## Search among films that contain tin for a given surface energy

Task: find, among 9 films that contain tin, a crystal whose surface energy is 0.265 J/m² (tolerance 0.020 J/m²). Method: PET-OMat-S, program: UPET 0.3.1, one candidate per run.

For each candidate, the mean nearest-neighbour distance is already available from previous calculations:

```
candidate,crystal structure,film,mean nearest-neighbour distance (Å)
CdSn2Te3(10-10),P-3m1,3.9 Å,2.872
NiAg2Sn(100),P4/nmm,6.2 Å,2.672
PdSn(010),Pnma,3.9 Å,2.698
La2Ni2Sn(100),P4/mbm,3.7 Å,2.540
HfTiNi2Sn2(110),Pmn2_1,11.5 Å,2.532
CuSn4(110),Ccce,8.5 Å,2.700
Si2Ge2SnC(010),Imm2,3.8 Å,2.295
Sn4As3(10-11),R-3m,7.2 Å,2.772
NaSnP(11-20),P6_3mc,9.8 Å,2.683
```

The choice is guided by earlier results for films that contain tin: in these, a larger mean nearest-neighbour distance mostly comes with a lower surface energy.

First candidate: La2Ni2Sn(100), with 0.913 J/m². Since the value exceeds the target, we move to a larger mean nearest-neighbour distance and take Sn4As3(10-11), whose mean nearest-neighbour distance is 2.772 Å. The result is 0.423 J/m². The linear estimate from the last two results is a mean nearest-neighbour distance of about 2.847 Å. The closest remaining candidate is CdSn2Te3(10-10), at 2.872 Å, which gives 0.258 J/m². This crystal meets the target 0.265 J/m² within the tolerance, so it is the one sought. The search ends after three runs.